We search for the biaxial strain in the (001) plane that brings the density of HfTiN2 (P4/mmm) to 10.02 g/cm³ within 0.03 g/cm³, using PBEsol in VASP 6.6.1. The setup permits calculations at -1, 0, +1 and +2 % and at no other settings.

We start at 0 % and obtain 10.11 g/cm³. The current result is too high, and stretching a crystal usually lowers its density. The search therefore tries +1 % next and obtains 9.95 g/cm³. The available settings do not include one that hits the target. Settings 0 % and +1 % are adjacent and their results enclose 10.02 g/cm³, but both miss the tolerance. Setting +1 % gives the closer value, 9.95 g/cm³. A straight line through the two results crosses the target at about +0.6 %.